# Matching a target volume per atom within a set of crystals of two elements

The question here is which of 14 crystals of two elements has a volume per atom of 23.4 Å³ to within 0.6 Å³. We calculate the volume per atom candidate by candidate with PBE, using VASP. We start from the mean atomic mass, known in advance for all candidates:

```
candidate	structure	mean atomic mass (u)
PC3	Cu3Au type	16.75
WMo2	P4/nmm	125.25
TlBr3	Pm-3n	111.02
Si2Sn5	I4/mmm	92.82
Mo3H	Pm-3n	72.21
TlPb2	I4/mmm	206.26
SrBe2	I4/mcm	35.21
PtSe2	P4/mmm	117.67
Si7C	Pm	26.08
CrTe	rock salt	89.80
Zr3S2	P-3m1	67.56
Ta2Tl	P6/mmm	188.76
In2Ge	CdI2 type	100.76
Sn3C2	P6/mmm	76.03
```

Among crystals of two elements, a higher mean atomic mass has mostly gone together with a larger volume per atom in earlier results. This trend guides which candidate we try next. The search starts with TlBr3, which gives 29.2 Å³. The value lies above the target, so we move to Zr3S2, whose lower mean atomic mass of 67.56 u should help. It gives 19.0 Å³. The last two results, joined by a straight line, suggest a mean atomic mass of about 86.31 u. Among the remaining crystals, CrTe with 89.80 u is closest. Its result is 23.4 Å³. The result falls within the tolerance, so this is the crystal the search was after.